Among 10 crystals that contain silver, I looked for one with a minimum direct gap of 0.63 eV, within 0.06 eV, calculating the minimum direct gap with HSE06 in the unnamed plane-wave code for one candidate at a time. All structures had first been relaxed with r2SCAN, and the calculations were made on those.

The mean atomic mass is already known for every candidate and is listed below:

```
candidate           mean atomic mass (u)
TlAgTe (P-6m2)                       147
Zn2AlAgSe4 (I-42m)                    73
GaAgSe2 (I-42d)                       84
CdCuAgSnSe4 (I-4)                     90
BaTiAg2S4 (I222)                      66
Ag2SnTe3 (Cmc2_1)                    120
Ag2SiTe3 (Cmc2_1)                    104
Al2CuAgTe4 (I-4)                      92
AgPO3 (Fd-3m)                         37
Ag2GeTe3 (Cmc2_1)                    112
```

To choose the next candidate, I relied on earlier results for crystals that contain silver: those with a higher mean atomic mass mostly show a smaller minimum direct gap.

The first calculation, for AgPO3, gave 2.70 eV. As the value was too high, I moved to Ag2SnTe3, whose mean atomic mass of 120 u is higher. It gave 0.62 eV. The search can stop here, as this crystal matches the target value, 0.63 eV.